The aim was to find the share of Te replaced by Sb for which the lattice parameter b of Mg2Zn2Hg3Te7 (Cm) equals 4.47 Å to within 0.01 Å. To this end, PET-OMAD-S calculations were run with UPET. Runs are available at 0, 4.76, 7.14 and 14.29 % only.

A first calculation was made at 14.29 %, yielding 4.39 Å. A value below the target was obtained in the first run, which used a setting at one end of the range. The search is therefore continued on the one remaining side, with 4.76 %. The result is 4.49 Å. A linear estimate from the two most recent runs gives about 6.7 %. Since 7.14 % is the nearest available setting, it was used. The result was 4.47 Å. The tolerance is met, and the search is concluded with three runs in total.